## Finding the pressure at which GaCuSeS (Cc) reaches the wanted minimum direct gap

This report tracks a search for the pressure that brings the minimum direct gap of GaCuSeS (Cc) to 1.76 eV within 0.03 eV, using GLLB-SC in GPAW 26.7.0. All calculations use structures relaxed with PBEsol. Runs are possible only at 0, 2, 4 and 8 GPa.

Run 1 at 0 GPa gives 1.60 eV. Since the first run, at an extreme setting, came out too low, settings on only one side are left. Next: 4 GPa, giving 1.88 eV. A straight line through the last two results meets the target at about 2.3 GPa, so we run at the nearest available setting, 2 GPa, and get 1.74 eV. That lies within tolerance of the target of 1.76 eV. The search ends after three runs.